**Exercise: finding a wanted formation energy among crystals of space group Pmm2**

Problem: which of 10 crystals of space group Pmm2 has a formation energy of 0.3466 eV/atom, within 0.0300 eV/atom? We calculate the formation energy one candidate at a time, with PBE in Quantum ESPRESSO.

Earlier calculations give the mean nearest-neighbour distance of each candidate. The table below lists these values.

| candidate | mean nearest-neighbour distance (Å) |
|---|---|
| Ga3InAs3P | 2.462 |
| Al4NiCu2Pt | 2.552 |
| Fe2CoPt | 2.477 |
| Co2NiRh | 2.530 |
| NiCuIrRu | 2.569 |
| NbMoN2 | 2.206 |
| Hf2SN | 2.411 |
| Hg8Te6SeS | 2.768 |
| VNi2Si | 2.446 |
| NiAgMo2 | 2.666 |

Among crystals of space group Pmm2, a larger mean nearest-neighbour distance mostly goes with a higher formation energy. This is known from earlier results. It helps us choose the next candidate.

1. The search begins with Ga3InAs3P, which gives -0.3201 eV/atom.
2. We are below the target. We therefore move to a larger mean nearest-neighbour distance. The candidate NiAgMo2 has 2.666 Å and gives 0.3356 eV/atom.

This lies within the tolerance. The search therefore stops at this crystal.